My question here is simple: what thickness of a film with (110) faces brings the ionisation energy of SrSe (rock salt) to 3.759 eV, give or take 0.020 eV? To find out, I ran PBEsol calculations in VASP. Only the following settings could be computed: 6.6, 11, 15.4 and 19.7 Å.

My first run, at 19.7 Å, gives 4.140 eV.

At the edge of the available range, the first setting gives a value above the target. The search is thus restricted to one side. Setting 11 Å is tried next and yields 4.031 eV.

The direction was right, the distance too short. At 6.6 Å, further on, I get 3.768 eV.

So 6.6 Å does it, giving 3.768 eV. The search needed three runs.